Finding the biaxial strain in the (100) plane that gives CsPbBr2Cl (P4/mmm) a target minimum direct gap

At which biaxial strain in the (100) plane does the minimum direct gap of CsPbBr2Cl (P4/mmm) reach 1.55 eV, within 0.01 eV? We answer this with PBEsol calculations in VASP. We can only run the calculation at the following settings: -1.6, -0.8, 0, +0.8 and +1.6 %.

The starting run at +0.8 % comes out at 1.52 eV. That is too low, and from a single run we cannot tell which way to go. A second run at +1.6 % gives 1.54 eV. This matches the target of 1.55 eV within the tolerance, so the search stops after two runs.